For ZrTa3Si4 (Pmm2), we want a lattice parameter b of 7.888 Å (within 0.008 Å) and ask which pressure gives it. Calculations with PBEsol in VASP 6.6.1 were used to find out. Only the settings 0, 1.5, 4.5 and 6 GPa were possible for the runs.

At 6 GPa, the result is 7.503 Å.

Since pressure usually shortens the lattice parameters and our value was too low, it made sense to try 4.5 GPa next. That run gave 7.521 Å.

Since the last step helped but did not reach the target, we continued to 0 GPa, which gives 7.913 Å.

The target falls between what we got at 0 GPa and at 4.5 GPa. We therefore ran 1.5 GPa, between the two, and got 7.892 Å.

This meets the target of 7.888 Å within the tolerance, which ends the search.

The table that follows gives each of these runs in the order they were performed.

| pressure (GPa) | b (Å) |
|---|---|
| 6 | 7.503 |
| 4.5 | 7.521 |
| 0 | 7.913 |
| 1.5 | 7.892 |